**Which of the crystals of four elements has the minimum direct gap we want**

To find, among 10 crystals of four elements, the one with a minimum direct gap of 1.601 eV, within 0.090 eV, I calculated the candidates one by one using PBEsol in VASP 6.6.1.

From earlier calculations, the formation energy of each candidate is already known, as the table below shows.

| candidate | structure | formation energy (eV/atom) |
|---|---|---|
| Mg2Cd3SeS4 | Imm2 | −0.869 |
| BaAlGeH | P3m1 | −0.576 |
| Al7As2P3N2 | Imm2 | −0.568 |
| ZrHf2GeO8 | P-42m | −3.186 |
| LiHgPO4 | Pnma | −1.824 |
| Ca2ScBiO6 | R-3 | −2.530 |
| AlGaSbP | Pmm2 | −0.229 |
| GaInBi2O6 | R3 | −1.433 |
| GaBAsN | Pmn2_1 | −0.300 |
| ZrHf2TiS8 | P-42m | −1.313 |

In earlier results for crystals of four elements, the ones with a higher formation energy mostly have a smaller minimum direct gap, so I picked candidates with that in mind.

The first candidate was Ca2ScBiO6, with a minimum direct gap of 2.474 eV.

That is too high, so next I took a crystal with a higher formation energy: LiHgPO4, whose formation energy is −1.824 eV/atom. It gave 1.566 eV.

That matches 1.601 eV, so this crystal is the one the search was after.